To find the biaxial strain in the (0001) plane at which Y2O3 (R-3c) has a mean nearest-neighbour distance of 2.255 Å (within 0.002 Å), I ran PBE calculations in VASP. Only -1.5, -0.75, 0, +0.75 and +1.5 % are available as settings for the runs.

Starting at 0 %, the result is 2.244 Å.

So far the value is too low. The next setting follows from the fact that stretching a crystal usually moves its atoms apart, which points to +0.75 %. Its result is 2.255 Å.

That meets the target within the tolerance, and the search ends there.